### Adjustment of uniaxial strain along x toward a set band gap for AlP (zinc blende)

At which uniaxial strain along x does the band gap of AlP (zinc blende) come to 1.52 eV, within 0.02 eV? This was answered with PBE calculations in the unnamed code. Runs were possible only at -5.84, -1.24, -0.29 and 0 %.

A first calculation at -0.29 % returned 1.61 eV.

Too high, but one point did not fix the direction. A second run at -5.84 % gave 1.14 eV.

From a straight line through the last two points, the target lay at about -1.35 %. A run at the nearest available setting, -1.24 %, returned 1.53 eV.

As this lay within the tolerance, the search stopped here, having used three runs.